At what biaxial strain in the (001) plane does the mean nearest-neighbour distance of SrLi2Ga2 (I4/mmm) reach 2.764 Å, within 0.001 Å? We answer this with PBE calculations in SIESTA 5.4.2. Only a fixed set of settings can be run: 0, +1, +2 and +3 %.

Our first setting is 0 %. It gives 2.740 Å. The last value was too low. Since stretching a crystal usually moves its atoms apart, the right move is toward +2 %. The result there is 2.757 Å. From the last two runs, a linear estimate puts the target at about +2.8 %. We take +3 %, the closest available. It gives 2.763 Å. This is close enough to the target of 2.764 Å, and we stop after three runs.